### A search over biaxial strain in the (001) plane for a given in-plane stress in YHg (CsCl type)

The question is at which biaxial strain in the (001) plane the in-plane stress of YHg (CsCl type) reaches -0.59 GPa, to within 0.10 GPa. We answer it by calculation with vdW-DF-cx in SIESTA. We should keep in mind that runs can only be made at the following settings: -2, -1, +1 and +2 %.

The first run, at +1 %, gives 0.81 GPa. The value so far is too high. Since more stretching needs more tensile stress, the next setting should lie on the side this indicates, and so we take -2 %, which gives -1.09 GPa.

The straight line through the two most recent results crosses the target close to -1.2 %. So we run at -1 %, the nearest setting, and get -0.65 GPa. With this the target of -0.59 GPa is reached within the tolerance, and the search ends after three runs.